### Finding the right strain along [001] under uniaxial stress for a chosen volume per atom in MgFeF4 (Cmmm)

The aim is to find the strain along [001] under uniaxial stress that gives MgFeF4 (Cmmm) a volume per atom of 11.370 Å³, within 0.004 Å³. This is worked out with a series of calculations using PBEsol in VASP. The choice is limited to the settings that can actually be calculated, namely -2.25, -1.5, -0.75 and 0 %.

The first run, at -2.25 %, gives 11.342 Å³. The value so far is too low. Since stretching a crystal usually gives it more volume, the next setting to try is -1.5 %, which gives 11.372 Å³. That is within the tolerance, so the search ends here after two runs. An interpolation between the runs suggests that exactly 11.370 Å³ would come at about -1.550 %.